Calculations with GFN1-xTB in tblite determine the biaxial strain in the (0001) plane that brings the volume per atom of AlInAsP (R3m) to 23.746 Å³ within 0.060 Å³. Only the settings 0, +1, +2 and +3 % are available for runs.

The first run, at 0 %, gives 23.586 Å³.

The result is too low, and stretching a crystal usually gives it more volume. The search therefore continues with +2 %, giving 24.171 Å³.

The last two runs, joined by a straight line, put the target near +0.5 %. At +1 %, the closest setting available: 23.878 Å³.

Neither 0 % nor +1 %, the two settings whose results enclose 23.746 Å³, is within tolerance. +1 % is closer, giving 23.878 Å³. A straight line between them places the target at approximately +0.5 %.